Searching films with (100) faces for a target electron affinity

The aim is to find, among 9 films with (100) faces, one with an electron affinity of 3.344 eV to within 0.090 eV. I compute the electron affinity for one candidate at a time using HSE06@PBE in GPAW. The structures used here had been relaxed beforehand with PBEsol, a different method.

The band gap of each candidate is known from earlier calculations and is listed in the table below.

```
candidate      crystal structure                   film  band gap (eV)
Hf3S2O4(100)                   –  8 Å, S at the surface            2.7
InBAsP(100)               Pmn2_1                  5.5 Å            0.9
Rb2S3(100)                Cmc2_1                  7.4 Å            2.8
BaSeS3(100)               P2_1/m                 16.3 Å            1.9
Ga3As2P(100)               I-4m2                  4.0 Å            2.3
SrCa2F6(100)              I4/mmm                  3.9 Å            7.9
MgGeO3(100)                 Pnma                 10.3 Å            3.8
Ga5As3P2(100)               Imm2                  5.9 Å            0.8
GaInTe5(100)                 I-4                 11.9 Å            1.7
```

Among films with (100) faces, a larger band gap has mostly gone with a smaller electron affinity in earlier results, and I rely on this to choose among the candidates. The first candidate is Rb2S3(100), for which I obtain 2.391 eV. The result falls short of the target. I therefore choose InBAsP(100), whose band gap is smaller at 0.9 eV, and obtain 4.582 eV. The last two results, joined by a straight line, place the target at a band gap of roughly 2.0 eV. I take BaSeS3(100), whose band gap of 1.9 eV is closest, and obtain 3.327 eV. This crystal matches the target of 3.344 eV within the tolerance, so it is the one I was looking for. The search took three runs.